Bulk modulus across crystals of three elements: a targeted search

This experiment searches 11 crystals of three elements for a bulk modulus of 117.4 GPa, with a tolerance of 8.0 GPa. The bulk modulus of each candidate is obtained separately with PBEsol in Quantum ESPRESSO.

The table below lists the volume per atom of each candidate, taken from earlier calculations.

| candidate | structure | volume per atom (Å³) |
|---|---|---|
| Sc3InN4 | P4/mmm | 11.5 |
| Cu6AuPd | Fm-3m | 12.5 |
| ScTi3Ru4 | Im-3m | 14.5 |
| Li2AgCl3 | Immm | 18.0 |
| YScN2 | P4/mmm | 12.8 |
| RbAgS | P4/nmm | 24.5 |
| NbRhGe | half-Heusler | 17.2 |
| SnPb3Te4 | Pm-3m | 32.7 |
| Al4RhIr3 | Im-3m | 13.3 |
| Ti2TaB6 | R-3m | 8.6 |
| Sc3Ag2Ir | P-3m1 | 18.1 |

Earlier work on crystals of three elements shows that a larger volume per atom is mostly found together with a lower bulk modulus, and this is used to direct the search. The search starts with NbRhGe, which gives 191.9 GPa. This is too high, so a crystal with a larger volume per atom is taken next: RbAgS, with 24.5 Å³. It gives 30.5 GPa. On a linear estimate the target corresponds to a volume per atom of about 20.6 Å³. Among those left, Sc3Ag2Ir lies closest with 18.1 Å³. Its result is 118.3 GPa. The result matches the target of 117.4 GPa, so this crystal is the one looked for, found after three runs.